# Search among crystals of space group C2/m for a specified band gap

Question: which of 8 crystals of space group C2/m has a band gap of 1.783 eV, within 0.070 eV? The band gap is calculated for one candidate at a time with r2SCAN in VASP 6.6.1.

Earlier calculations give the formation energy for every candidate, as listed below.

| candidate | formation energy (eV/atom) |
|---|---|
| NbCuO3 | −2.1945 |
| Y4SiO8 | −3.5201 |
| Zr2TaMoC4 | −0.7443 |
| Ge4Sn | 0.0342 |
| Mg2Mn3O8 | −2.3885 |
| InCu7O4 | −0.5127 |
| Pb4Te2SeS | −0.5790 |
| Co2NiCuSn4 | 0.0095 |

As earlier results for crystals of space group C2/m show, a higher formation energy usually means a smaller band gap. Candidates are chosen with this in mind. First up is Zr2TaMoC4, at 0.000 eV. The value is below target. A lower formation energy should help, so Mg2Mn3O8 (formation energy −2.3885 eV/atom) was run next and gives 1.804 eV. This is the crystal the search was looking for, so it ends here.